The question here is which of 10 films with (100) faces has a minimum direct gap of 4.04 eV, within 0.10 eV. The minimum direct gap is calculated one candidate at a time with PBEsol in VASP.

Previous calculations have established the mean nearest-neighbour distance of each candidate. These values are collected here.

```
candidate        crystal structure    film  mean nearest-neighbour distance (Å)
AlGaS3(100)                   C2/m  22.7 Å                                 2.29
CdHg4S5(100)                  Imm2   6.2 Å                                 2.49
Mg5TeS4(100)                 I-4m2   8.3 Å                                 2.43
Sn2SeS(100)                 Pmn2_1   8.2 Å                                 2.62
Ga2InN3(100)                Cmc2_1  14.9 Å                                 1.95
Be4CdSe5(100)                I-4m2   5.6 Å                                 2.23
Li3Al2GaO6(100)               C2/m  13.0 Å                                 1.90
HfSiO4(100)                 P4/nbm   7.5 Å                                 1.74
HfTiO4(100)                     C2   4.8 Å                                 1.86
Zn5TeSeS3(100)                Imm2   5.9 Å                                 2.34
```

Earlier results for films with (100) faces show that those with a larger mean nearest-neighbour distance mostly have a smaller minimum direct gap. This guides the choice of the next candidate. For Li3Al2GaO6(100), the first crystal calculated, the result is 2.46 eV. That is below the target, so we choose HfSiO4(100), whose mean nearest-neighbour distance of 1.74 Å is smaller. It gives 3.99 eV. Since this is within the tolerance of the target, no further crystals need to be examined.